This section searches 9 crystals that contain boron for an effective hole mass of 1.3 mₑ, with a tolerance of 0.1 mₑ. The effective hole mass is calculated for each candidate in turn, with PBEsol in VASP 6.6.1. The table below lists the band gap of every candidate, taken from earlier calculations.

```
candidate   structure  band gap (eV)
Sc3Al2BN6          Cm          2.176
B2SbAs             Cm          0.554
NbBO4        I4_1/amd          2.763
Al2InB3N6        P3m1          0.705
Al3GaB2As6       P31m          0.531
Al3GaB2N6          P1          4.415
Al4BSbAs4        Imm2          0.925
AlBN2            R-3m          2.664
Sc2In3B3N8         Pm          0.913
```

The choice is guided by a trend seen in earlier results for crystals that contain boron: those with a larger band gap mostly show a larger effective hole mass.

The search starts with B2SbAs, whose effective hole mass comes out as 0.3 mₑ. The value falls short of the target. Next is NbBO4, which has a larger band gap (2.763 eV), and it gives 1.8 mₑ. By a linear estimate from the last two results, the target lies near a band gap of 2.027 eV. The closest remaining candidate is Sc3Al2BN6 (2.176 eV), which gives 1.3 mₑ. With this result the target is met, and the search among the crystals is complete.